## Going through crystals that contain magnesium to match a minimum direct gap

The goal is to find, among 11 crystals that contain magnesium, one with a minimum direct gap of 2.70 eV to within 0.09 eV. We compute the minimum direct gap candidate by candidate, using LDA in Elk 10.4.9. For the structures, we used ones already relaxed with PBEsol, a separate method from the one used here.

What we have to start with is the mean atomic mass of each one:

```
candidate            mean atomic mass (u)
MgGeN2 (R-3m)                          31
CaMgAsI (Pmm2)                         67
MgCd2Te2Se (P3m1)                      97
MgPbSeS (R3m)                          86
MgTe (wurtzite)                        76
MgPb2S3 (P-3m1)                        89
MgHF (half-Heusler)                    15
MgO (Pm-3n)                            20
Ca2MgS3 (Immm)                         33
MgGeSeS (R3m)                          52
Mg2SeS (R-3m)                          40
```

Earlier results for crystals that contain magnesium show that those with a higher mean atomic mass mostly have a smaller minimum direct gap, so we use that to choose.

The first candidate is MgGeSeS, and it gives 1.07 eV. This undershoots. The search turns to MgHF, whose mean atomic mass is lower at 15 u. The result is 3.97 eV. A linear estimate from the last two results suggests a mean atomic mass of roughly 31 u. The nearest remaining candidate is MgGeN2, with 31 u, and it gives 2.71 eV. So this is the crystal we were looking for.